For Si3Sn6Pb (Cm), I searched for the strain along [100] under uniaxial stress that gives a volume per atom of 30.299 Å³ within 0.050 Å³, using r2SCAN in VASP 6.6.1. The setting can only take the values -4.5, -3, -1.5 and 0 %.

The initial calculation at 0 % gives 30.660 Å³.

Current result: too high. Stretching a crystal usually gives it more volume, so the correction points one way, and -1.5 % is the next run. It gives 30.392 Å³.

That step went the right way but not far enough, so next is -3 %: 30.133 Å³.

Neither -3 % nor -1.5 % gets within the tolerance, although the two are neighbours and their results enclose 30.299 Å³. Closest: -1.5 % (30.392 Å³). If the value varied linearly between them, the target would be reached at about -2.0 %.

Each run mentioned above is listed below, in the order it was performed.

| strain (%) | volume per atom (Å³) |
|---|---|
| 0 | 30.660 |
| -1.5 | 30.392 |
| -3 | 30.133 |